Among 12 crystals of space group Cm, we look for one with a volume per atom of 11.49 Å³, within 0.70 Å³, calculating each candidate separately with SevenNet-0 in SevenNet.

Already available for all candidates is the mean atomic mass, shown in the table.

\begin{tabular}{lr}
\hline
candidate & mean atomic mass (u) \\
\hline
In4As3P & 89 \\
Sc3FeBC3 & 30 \\
AlGaIn2Se6 & 80 \\
HfTa2Nb3N6 & 75 \\
MgGe2PbN4 & 54 \\
MgZn5O6 & 37 \\
Y3ScZrHfO10 & 46 \\
Si10GeSn & 39 \\
Cd5Te3Se2 & 110 \\
Si7Ge & 34 \\
LaScTa2O8 & 56 \\
SiGe11 & 69 \\
\hline
\end{tabular}

Earlier results for crystals of space group Cm show that those with a higher mean atomic mass mostly have a larger volume per atom. This guides the choice of candidates.

The search begins with Y3ScZrHfO10. Its volume per atom is 15.43 Å³.

Too high. A lower mean atomic mass should help, so Si7Ge (34 u) comes next and yields 20.76 Å³.

Against expectation, Si7Ge gives a value further from the target, so the mean atomic mass is only part of the picture. The search continues. To bring the value down, the search moves to a lower mean atomic mass. With 30 u, Sc3FeBC3 is chosen, and it gives 11.64 Å³.

This is the crystal that was sought, and no further candidates need to be checked.